Finding the pressure that gives Hf2Ti3SiCN3 (Imm2) a wanted mean nearest-neighbour distance

Calculations with PET-OMAD-S in UPET are used to determine the pressure at which the mean nearest-neighbour distance of Hf2Ti3SiCN3 (Imm2) comes to 2.1404 Å, within a tolerance of 0.0005 Å. The calculations, however, can only be carried out at 0, 1.5, 3, 4.5 and 6 GPa, and at no other settings.

A first calculation at 6 GPa returns 2.1315 Å. The result up to this point is too low. It is known that pressure usually brings the atoms closer together, so the setting has to be shifted accordingly, and with 3 GPa the calculation gives 2.1348 Å. Since the value moved toward the target but fell short, we go on to 1.5 GPa and obtain 2.1384 Å. If the last two results are joined by a straight line, the target falls at about 0.7 GPa. The closest setting on offer is 0 GPa, which gives 2.1406 Å. That is within the tolerance around the target of 2.1404 Å, which brings the search to an end.